For 12 crystals that contain sodium, the question is which one has a formation energy of -1.63 eV/atom, give or take 0.09 eV/atom. The formation energy of each candidate is calculated in turn with PBEsol in Quantum ESPRESSO 7.5.

For each candidate, the volume per atom is already known from earlier calculations:

```
candidate,structure,volume per atom (Å³)
NaLiBr2,P4/mmm,23.25
NaVMnF6,P4_2nm,12.71
Na2PbO2,I4/mmm,15.96
NaScSn,half-Heusler,24.93
NaTlO,P4/nmm,20.12
BaNaZrBiO6,F-43m,14.38
CsNaNiF6,F-43m,16.67
Na8SeS3,Pm-3m,23.72
NaZnHF2,Pmmm,10.99
NaZn2TlF6,Pmm2,13.34
Na2Mn2BiAs,P4mm,22.14
Na3LiI4,P-43m,40.64
```

Within crystals that contain sodium, earlier results point to a higher formation energy for those with a larger volume per atom, in most cases. This serves as a guide in the search.

A first calculation for NaVMnF6 yields a formation energy of -2.65 eV/atom. That is too low, so a crystal with a larger volume per atom comes next: NaLiBr2, with 23.25 Å³. It gives -1.65 eV/atom. That makes it the crystal sought, and the search stops after two runs.